Finding the share of La replaced by Sc that gives LaAlO3 (cubic perovskite) a chosen lattice parameter a

The aim is to find the share of La replaced by Sc at which the lattice parameter a of LaAlO3 (cubic perovskite) reaches 3.65 Å, within 0.01 Å. Calculations with PBEsol in VASP answer this. Only the settings 0, 25, 50, 75 and 100 % are accessible in the calculations.

Starting at 0 %, the calculation returns 3.77 Å. The first run was made at an extreme setting. Its result was too high. This left only the settings on one side as candidates. The next choice was 50 %, which gave 3.69 Å. Following a straight line through the two latest results, the target should lie near 75 %. The run is made at 75 % and yields 3.65 Å. The result meets the target of 3.65 Å within the tolerance. No further run is needed, and the search ends after three runs.